## Tuning the volume per atom of Ni3PtSi3Ge (Pm) by biaxial strain in the (001) plane

At which biaxial strain in the (001) plane does the volume per atom of Ni3PtSi3Ge (Pm) come to 13.061 Å³, within 0.009 Å³? We answer this with PBEsol calculations in VASP. Runs are available at 0, +0.5, +1 and +1.5 % and at no other setting.

The search begins at 0 %, which gives 12.944 Å³. With the value too low, the study turns to the side that the physics favours, because stretching a crystal usually gives it more volume. It runs +1 % and obtains 13.060 Å³. That meets the target of 13.061 Å³ within the tolerance, and the search stops after two runs.